Calculations with PET-MAD-S 1.6 in UPET search 14 crystals that contain aluminium for a density of 3.7 g/cm³, within 0.1 g/cm³. One candidate is calculated at a time. Each candidate's mean atomic mass is known beforehand, as listed below.

\begin{tabular}{lrr}
\hline
candidate & structure & mean atomic mass (u) \\
\hline
Ti2Al10W3Mo & P4mm & 63 \\
Al5Ga2InSb2As6 & Pm & 68 \\
NbAlC & P4/nmm & 44 \\
AlGaIn2P4 & Pmm2 & 56 \\
NbAl3 & I4/mmm & 43 \\
Al2In2BAs5 & R3m & 67 \\
AlInP2 & P3m1 & 51 \\
Al5AsC3 & P6\_3mc & 27 \\
Sc3Al3Ga2N8 & P3m1 & 29 \\
Al3In3Sb2AsP3 & Amm2 & 70 \\
Al7GaN8 & Pmm2 & 23 \\
Li2AlTl & Heusler & 61 \\
AlGaIn2Bi2As2 & Pmm2 & 112 \\
Al3Ga5N8 & P3m1 & 34 \\
\hline
\end{tabular}

In crystals that contain aluminium, the mean atomic mass and the density mostly rise together, as earlier results show. Those with a higher mean atomic mass thus tend to have a higher density. This guided the search.

AlGaIn2Bi2As2 is calculated first. Its density comes out as 6.2 g/cm³. The result is above the target. So the next candidate has a lower mean atomic mass: Li2AlTl, at 61 u. It gives 5.8 g/cm³. The result is too high. The next crystal, Al7GaN8, has a lower mean atomic mass of 23 u. It yields 3.6 g/cm³. The crystal meets the condition. The search took three runs.